**Searching films that contain cobalt for a wanted net spin moment per atom**

Using PBEsol in Quantum ESPRESSO 7.5, I compute the net spin moment per atom of one candidate after another among 13 films that contain cobalt until one is at 0.7 μB to within 0.1 μB.

Here is the density of states near the Fermi level of each candidate, as known from earlier work:

```json
[
  {"candidate": "AlCoPt(100)", "crystal structure": "I4mm", "film": "6.9 Å", "DOS within 0.2 eV of the Fermi level (states/eV per atom)": 0.83},
  {"candidate": "Co3Ni2(001)", "crystal structure": "C2/m", "film": "7.7 Å", "DOS within 0.2 eV of the Fermi level (states/eV per atom)": 1.30},
  {"candidate": "Co2Rh2Ru(110)", "crystal structure": "I4/mmm", "film": "7.5 Å", "DOS within 0.2 eV of the Fermi level (states/eV per atom)": 1.40},
  {"candidate": "Co2NiPt3(100)", "crystal structure": "C2/m", "film": "19.6 Å", "DOS within 0.2 eV of the Fermi level (states/eV per atom)": 1.19},
  {"candidate": "CoCu2(311)", "crystal structure": "fluorite", "film": "4.9 Å", "DOS within 0.2 eV of the Fermi level (states/eV per atom)": 1.00},
  {"candidate": "FeCoB(110)", "crystal structure": "Fmmm", "film": "3.5 Å", "DOS within 0.2 eV of the Fermi level (states/eV per atom)": 0.81},
  {"candidate": "Ti2CoO3(11-20)", "crystal structure": "–", "film": "8 Å, Co at the surface", "DOS within 0.2 eV of the Fermi level (states/eV per atom)": 0.44},
  {"candidate": "MnFeCo(100)", "crystal structure": "I4mm", "film": "7.0 Å", "DOS within 0.2 eV of the Fermi level (states/eV per atom)": 1.25},
  {"candidate": "CaCoNiAs2(100)", "crystal structure": "I-4m2", "film": "8.0 Å", "DOS within 0.2 eV of the Fermi level (states/eV per atom)": 0.65},
  {"candidate": "CoNi2Si3(010)", "crystal structure": "–", "film": "10 Å, Co at the surface", "DOS within 0.2 eV of the Fermi level (states/eV per atom)": 0.41},
  {"candidate": "FeCo6(11-20)", "crystal structure": "R-3m", "film": "4.9 Å", "DOS within 0.2 eV of the Fermi level (states/eV per atom)": 1.16},
  {"candidate": "Al3Co(11-20)", "crystal structure": "R-3m", "film": "7.0 Å", "DOS within 0.2 eV of the Fermi level (states/eV per atom)": 0.70},
  {"candidate": "Ta5Co9Ag6(0001)", "crystal structure": "–", "film": "10 Å, Ag at the surface", "DOS within 0.2 eV of the Fermi level (states/eV per atom)": 0.66}
]
```

Previous results for films that contain cobalt link a higher density of states near the Fermi level with a larger net spin moment per atom in most cases, and I choose the next candidate with that in mind.

I started with CoNi2Si3(010) and got 0.0 μB. The result is below the target, so I picked Al3Co(11-20), with a higher density of states near the Fermi level of 0.70 states/eV per atom. Result: 0.2 μB. That falls short, so I went to a higher density of states near the Fermi level with CoCu2(311) (1.00 states/eV per atom): 0.6 μB. Close enough to 0.7 μB. This is the one.